SevenNet-0 calculations in SevenNet 0.13.0 are used to identify, among 14 crystals that contain arsenic, a crystal whose longitudinal speed of sound equals 5.0 km/s within 0.1 km/s. One candidate is calculated at a time.

The table below lists the previously known mean atomic mass of each candidate.

| candidate | mean atomic mass (u) |
|---|---|
| AlGa2As3 (C222_1) | 65.2 |
| Al5BAs6 (Pmm2) | 49.6 |
| Al6SbAs2P3 (C2) | 43.9 |
| Ga3In3As5P (P1) | 79.9 |
| Al3As2P (I-4m2) | 43.6 |
| Al3CuAs2Se2 (P-4m2) | 56.5 |
| Mg3As2 (P-3m1) | 44.6 |
| Al4As3P (Pm-3m) | 45.5 |
| Nb4As3P (P1) | 78.4 |
| ZnSnSbAs (I2_12_12_1) | 95.2 |
| AlAs (zinc blende) | 51.0 |
| GaIn3As4 (Pmm2) | 89.2 |
| Al4As3P (P3m1) | 45.5 |
| TiRhAs (half-Heusler) | 75.2 |

Candidates are selected on the basis that, for crystals that contain arsenic, earlier results mostly link a higher mean atomic mass with a lower longitudinal speed of sound.

The first candidate, Al6SbAs2P3, yields a longitudinal speed of sound of 6.2 km/s. The value exceeds the target, so a candidate with a higher mean atomic mass is chosen. For TiRhAs (75.2 u), 5.0 km/s is obtained. This result is within the tolerance, so this crystal was identified as the one sought.